At which biaxial strain in the (001) plane does the density of ZrTi2N3 (Immm) reach 6.18 g/cm³, within 0.01 g/cm³? Calculations with PBE in VASP 6.6.1 should answer this. The choice is limited to -3, -2, -1 and 0 %. Settings in between can't be run.

The search begins at 0 %, with a result of 6.02 g/cm³. So far the result is too low. We know that stretching a crystal usually lowers its density. That points to −2 %, which gives 6.18 g/cm³. Close enough to the target of 6.18 g/cm³. The search ends after two runs.